The aim was to find the share of In replaced by Al at which the mean nearest-neighbour distance of In (I4/mmm) reached 2.945 Å within 0.020 Å. This was determined from r2SCAN calculations in GPAW. The grid of settings comprised 0, 25, 50, 75 and 100 % only.

At 0 %, the initial calculation yielded 3.266 Å.

Since the result from the extreme setting used first was too high, all remaining candidates lay on one side of it. The run with 50 % followed and yielded 3.029 Å.

According to a linear estimate based on the last two runs, the target lay at about 68 %. The next run was therefore made at 75 %, giving 2.933 Å.

The result met the target of 2.945 Å within the tolerance, so no further runs were made.